Looking for the share of As replaced by P that gives AlAsO4 (P3_121) a band gap of 3.91 eV (within 0.09 eV). Using revPBE+D3(BJ) in CP2K. Note on geometry. Relaxed earlier with PBE, a different method. Settings are limited to 0, 33.3, 66.7 and 100 %. Other values cannot be run.

Run 1, at 33.3 %, gives 4.20 eV.

Too high. One run does not show which way to go. Second run at 0 %: 3.97 eV.

This is within the tolerance of the target. The search ends.